The thickness of a film with (100) faces is varied until the work function of NbS2 (rutile) lies within 0.004 eV of 5.499 eV. The work function is obtained with PBEsol in VASP. Only the settings 6, 9, 12 and 15 Å are available for calculation.

The first run, at 6 Å, gives 5.074 eV.

At the starting setting, which lies at one end of the range, the value came out too low. All remaining candidates lie on one side of this setting. Of these, 12 Å was run next. Its result is 5.490 eV.

A larger step in the same direction is needed. The run at 15 Å gives 5.499 eV.

This result matches the target of 5.499 eV within the tolerance. The search ends here, after three runs.

The following table gives every run described above, in the order of execution.

<table>
<tr><th>thickness (Å)</th><th>work function (eV)</th></tr>
<tr><td>6</td><td>5.074</td></tr>
<tr><td>12</td><td>5.490</td></tr>
<tr><td>15</td><td>5.499</td></tr>
</table>